### Strain along [001] under uniaxial stress as a handle on the uniaxial stress of Co3PtSi2Ge2 (Pm)

For Co3PtSi2Ge2 (Pm), we want the strain along [001] under uniaxial stress that gives a uniaxial stress of -2.515 GPa within 0.300 GPa. Calculations with PET-OMat-S in UPET settle this. Runs are possible only at the following settings: -2, -1, +1 and +2 %.

We start at +2 % and obtain 2.740 GPa. Because more stretching needs more tensile stress, a value that is too high calls for +1 % next. This run gives 1.381 GPa.

A straight line through the last two runs reaches the target at about -1.9 %. The nearest available setting is -2 %, which gives -2.336 GPa. That is close enough to the target of -2.515 GPa, and the search stops.

The following table gives each of these runs in turn, from first to last.

```
strain (%),uniaxial stress (GPa)
2,2.740
1,1.381
-2,-2.336
```